Si9Sn7 (R3m): steering its mean nearest-neighbour distance with the biaxial strain in the (0001) plane

At which biaxial strain in the (0001) plane does the mean nearest-neighbour distance of Si9Sn7 (R3m) reach 2.4767 Å, to within 0.0020 Å? Calculations with PBEsol in VASP answer the question. The available runs cover -4.5, -3, -1.5 and 0 % and nothing in between.

A first run at 0 % returns 2.4886 Å. It is known that stretching a crystal usually moves its atoms apart. With the current value too high, the search moves to -3 % and obtains 2.4632 Å.

A linear estimate from the last two results points to about -1.4 %. We run the nearest available setting, -1.5 %, and get 2.4755 Å. This result falls inside the tolerance, and the search stops here.

The following table collects each run described so far, from first to last.

| strain (%) | mean nearest-neighbour distance (Å) |
|---|---|
| 0 | 2.4886 |
| -3 | 2.4632 |
| -1.5 | 2.4755 |